This section determines, by PET-MAD-S 1.6 calculations in UPET, the biaxial strain in the (001) plane for which the density of Sc2HfGeO7 (Cm) is 5.121 g/cm³, within 0.008 g/cm³. No settings other than -1, 0, +1 and +2 % are accessible to calculation.

The initial run is made at 0 % and gives 5.070 g/cm³. At this stage the result was too low. It is known that stretching a crystal usually lowers its density. Accordingly, the search moved to −1 %, where the calculated value was 5.126 g/cm³. This satisfies the tolerance. In total the search comprised two runs. Interpolation between the runs places exactly 5.121 g/cm³ at about −0.91 %.